Search for the strain along [0001] under uniaxial stress at which AlFeBi2O6 (R3) reaches a set volume per atom

At which strain along [0001] under uniaxial stress does the volume per atom of AlFeBi2O6 (R3) come to 12.49 Å³, within 0.02 Å³? I settle this with PBE calculations in Quantum ESPRESSO 7.5. The set of settings I can compute is fixed to 0, +1, +2 and +3 %, and no other setting can be checked.

Run 1 is at +1 %. It gives 12.38 Å³. So far the value is too low. It is known that stretching a crystal usually gives it more volume. I therefore choose +3 % as the next setting and obtain 12.58 Å³. From a straight line through the last two results, I expect the target near +2.1 %. At +2 %, the nearest setting I can use, the result is 12.48 Å³. The result lies within the tolerance. I end the search after three runs.